For SiGe (wurtzite), the thickness of a hydrogen-capped film with (10-10) faces is sought at which the band gap equals 0.731 eV to within 0.020 eV. Each run uses PBEsol in GPAW 26.7.0. The available settings are limited to 6.8, 10.1, 13.5 and 16.9 Å.

A first calculation at 6.8 Å gives 0.969 eV. The value from the first run, at the end of the range, is too high. The search therefore continues on the one remaining side with 10.1 Å, which yields 0.740 eV. The target value 0.731 eV is reached within the tolerance, which ends the search.